Looking for a target elastic constant C13 among crystals that contain caesium

Take 9 crystals that contain caesium. We're looking for an elastic constant C13 of 10.02 GPa, to within 0.90 GPa. We compute one candidate at a time, with PET-MAD-S 1.6+D3(BJ) in UPET 0.3.1.

The table below shows the formation energy for each candidate. We have these from earlier calculations.

```
candidate             formation energy (eV/atom)
CsRbSnF6 (P3m1)                          −3.0522
Cs4RbCa2As3 (I4/mmm)                     −0.7319
CsHgSb (P6_3/mmc)                        −0.4696
CsRbTiF6 (P3m1)                          −3.5870
Cs5Ca2As3 (I4/mmm)                       −0.7364
CsRb4Ca2As3 (I4/mmm)                     −0.7445
Cs2CdCl2F2 (P4/mmm)                      −2.3840
CsLaNF (R3m)                             −2.1233
CsYF4 (R-3m)                             −4.0107
```

For crystals that contain caesium, a higher formation energy mostly goes with a lower elastic constant C13. That is what earlier results show. So it guides our choice. The first run is Cs5Ca2As3, and it gives 11.01 GPa. That's above the target. We go for a higher formation energy: CsHgSb, with −0.4696 eV/atom. Result: 7.08 GPa. A linear estimate from the last two results says: formation energy near −0.6692 eV/atom. The nearest candidate left is Cs4RbCa2As3, with −0.7319 eV/atom. Result: 10.50 GPa. This crystal fits. The search ends here.